For GaN (wurtzite) I look for the biaxial strain in the (0001) plane that brings the mean nearest-neighbour distance to 1.980 Å, give or take 0.001 Å, using PET-OMat-S in UPET. I can only run the calculations at 0, +1, +2 and +3 %.

First run at 0 %: 1.967 Å.

The last result is too low, and stretching a crystal usually moves its atoms apart. I therefore chose +2 % as the next setting. Result: 1.980 Å. That is inside the tolerance, and I need no further runs.